## On the choice of pressure that gives TiSi2 (Fddd) a desired lattice parameter b

Calculations with r2SCAN in VASP 6.6.1 are used to determine the pressure at which TiSi2 (Fddd) attains a lattice parameter b of 8.1685 Å, to within 0.0090 Å. Runs are possible at no settings other than 0, 3, 6 and 9 GPa, so the question can be answered only to within the spacing of this set.

We begin at 6 GPa, where the calculation gives 8.1137 Å.

It is known that pressure usually shortens the lattice parameters. With the current value too low, this fixes the side on which the search must continue, and the run with 0 GPa returned 8.2380 Å.

On a linear estimate based on the last two runs the target lies at roughly 3.4 GPa. Of the settings available, 3 GPa comes closest, and there the result is 8.1729 Å.

With this value inside the tolerance, the search comes to an end.